Adjusting pressure to reach a chosen density in NbN (NiAs type)

Question: at which pressure does the density of NbN (NiAs type) reach 8.43 g/cm³, within 0.02 g/cm³? Calculations with PET-MAD-S 1.6 in UPET are used to find out. Runs can be done only at 0, 4, 8 and 12 GPa.

Beginning with 0 GPa, the value comes out at 8.28 g/cm³. Current value too low. As pressure raises the density, 8 GPa is the setting to try now. It gives 8.56 g/cm³. Straight-line estimate: 4.3 GPa. The run at 4 GPa, nearest to it, yields 8.43 g/cm³. Target reached, and the search ends after three runs.